Our goal is a band gap of 1.598 eV, within 0.060 eV, among 14 crystals of space group P3m1 that contain nitrogen. We compute the band gap of one candidate after another with LDA in VASP. All structures here are relaxed beforehand with PBE.

Below we list the mean atomic mass of the candidates, known beforehand.

\begin{tabular}{lr}
\hline
candidate & mean atomic mass (u) \\
\hline
ZrWN2 & 76 \\
Cr2WMoN4 & 55 \\
La3Sc2InN6 & 59 \\
Sc2Ga3InN6 & 41 \\
TaWN2 & 98 \\
Al3GaIn2N6 & 39 \\
ZnSiN2 & 30 \\
Y3Sc2InN6 & 46 \\
Zr3Hf2VN6 & 64 \\
ScAlInN3 & 38 \\
ZrHf3Nb2N6 & 75 \\
HfMoCN & 75 \\
AlBN2 & 16 \\
InAlN2 & 42 \\
\hline
\end{tabular}

For crystals of space group P3m1 that contain nitrogen, earlier results link a higher mean atomic mass to a smaller band gap in most cases. We let this steer the search.

We start with Y3Sc2InN6, whose band gap comes out at 0.428 eV. The result falls short, so we pick AlBN2, whose mean atomic mass is lower at 16 u. We obtain 4.057 eV. Joining the last two results with a straight line, we expect the target near a mean atomic mass of 36 u. The nearest candidate left is ScAlInN3, with 38 u. It yields 1.558 eV. This is the crystal we are looking for, so the search stops here.